To find the biaxial strain in the (0001) plane giving HfPtTeSe3 (P3m1) an in-plane stress of -1.60 GPa (tolerance 0.30 GPa), a series of PBE+D3(BJ) calculations was carried out in VASP 6.6.1. Calculations are available only at -2, -1, +1 and +2 %.

The first run, at +1 %, gives 1.37 GPa.

At this stage the result is too high. It is known that more stretching needs more tensile stress, so the search moved to -2 %, which gave -2.89 GPa.

A straight line through the last two runs reaches the target at about -1.1 %. The nearest available setting is -1 %, which gives -1.42 GPa.

The result is within the tolerance, and no further runs are needed.

The runs discussed, in the order in which they were done:

```
strain (%)	in-plane stress (GPa)
1	1.37
-2	-2.89
-1	-1.42
```